Task: find the biaxial strain in the (001) plane at which the density of FeNi2Ge (P4/mmm) reaches 8.80 g/cm³, within 0.02 g/cm³. Each trial is a PBE calculation in VASP 6.6.1. You may choose from -2, -1, 0, +1 and +2 %, and no other settings are possible.

The search begins at +1 %, which gives 8.61 g/cm³. So far the result is too low, and it is known that stretching a crystal usually lowers its density. The search therefore continues with 0 % and obtains 8.70 g/cm³. A straight line through the last two runs reaches the target at about -1.1 %. The nearest available setting is -1 %, which gives 8.80 g/cm³. The target of 8.80 g/cm³ is now met within the tolerance, and the search is complete.